For MgCuO2 (P2_1/m), we search for the strain along [100] under uniaxial stress that gives a density of 5.036 g/cm³, within 0.008 g/cm³, using r2SCAN as implemented in VASP 6.6.1. We compute this quantity only at -2, -1, 0, +1 and +2 %.

Starting at 0 %, we obtain a value of 5.060 g/cm³.
Because stretching a crystal usually lowers its density and the present value is too high, we choose +1 % as the next setting. It gives 5.019 g/cm³.
No setting meets the tolerance. The target of 5.036 g/cm³ lies between the results for the neighbouring settings 0 % and +1 %, but neither falls close enough. The closest is +1 %, with 5.019 g/cm³, and a straight line between the two results reaches the target at about +0.6 %.